**Target strain normal to the plane of La3Tl (Cu3Au type): search over the biaxial strain in the (001) plane**

The strain normal to the plane of La3Tl (Cu3Au type) is to be brought to 1.404 %, within 0.300 %, by choosing the biaxial strain in the (001) plane. Calculations use r2SCAN in VASP 6.6.1. Only the settings -2.4, -1.2, +1.2 and +2.4 % are available for calculation.

A first calculation at −2.4 % gives 2.579 %. The search has so far given a value that is too high. We used the fact that a crystal that is stretched in a plane usually gets thinner across it to choose the next setting. That setting is −1.2 %. The result is 1.352 %. The target is met within the tolerance. The search ends with this run.